This memo describes a search among 11 crystals of space group Pm-3 for a crystal whose maximum zone-centre phonon frequency without LO shift is 255.24 cm⁻¹, within 3.00 cm⁻¹. Each candidate is calculated in turn with PET-OMAD-S in UPET 0.3.1. The known mean atomic mass of all candidates is listed below.

\begin{tabular}{lr}
\hline
candidate & mean atomic mass (u) \\
\hline
PtIrMo6 & 120 \\
InMo6As & 96 \\
CuPtMo6 & 104 \\
Nb6AlP & 77 \\
GaMo6Bi & 107 \\
Nb6AlPt & 97 \\
TaW7 & 183 \\
Mo6SnPb & 113 \\
AlPtW6 & 166 \\
Mo6SnAs & 96 \\
Ta6SnPb & 176 \\
\hline
\end{tabular}

In earlier results for crystals of space group Pm-3, the mean atomic mass and the maximum zone-centre phonon frequency without LO shift mostly move in opposite directions, so that a higher mean atomic mass tends to mean a lower maximum zone-centre phonon frequency without LO shift. The candidates are picked with this in mind.

Starting with Nb6AlP, the calculated maximum zone-centre phonon frequency without LO shift is 299.26 cm⁻¹. That is too high. A candidate with a higher mean atomic mass is needed, so PtIrMo6 (120 u) comes next and gives 254.97 cm⁻¹. The result lies within the tolerance, which makes this the crystal the search set out to find.